## Determination of the share of Te replaced by Se at which CaY2Te4 (P2/m) attains a target Young's modulus

It was to be determined at which share of Te replaced by Se the Young's modulus of CaY2Te4 (P2/m) comes to 60 GPa within 1 GPa. Calculations were performed with VASP 6.6.1 at the PBEsol level. Only the settings 25, 50, 75 and 100 % can be used for the runs.

The search was started at 100 %. The result was 73 GPa. A value above the target was obtained in the first run, which used a setting at one end of the range. The search is therefore continued on the one remaining side, with 75 %. The result is 67 GPa. The last two results, joined by a straight line, place the target at about 46 %. At 50 %, the nearest setting available, 63 GPa was obtained. According to a straight line through the last two runs, the target lies at about 31 %. The closest setting available, 25 %, gave 60 GPa. The target of 60 GPa is thus met within the tolerance, and the search is ended after four runs.